**Search over biaxial strain in the (100) plane for a set in-plane stress in Si2GeN4 (P2_1/m)**

Question: which biaxial strain in the (100) plane brings the in-plane stress of Si2GeN4 (P2_1/m) to 4.842 GPa, within 1.000 GPa? Method: PBEsol in VASP 6.6.1. Only -2.4, -1.2, +1.2 and +2.4 % can be used as settings.

The search starts at −2.4 %. The result there is −11.137 GPa. The value so far is too low. It is known that more stretching needs more tensile stress. The next setting is therefore +1.2 %. It gives 5.079 GPa. The result meets the target within the tolerance. No further runs are needed. The setting for exactly 4.842 GPa is about +1.15 %, by interpolation between runs.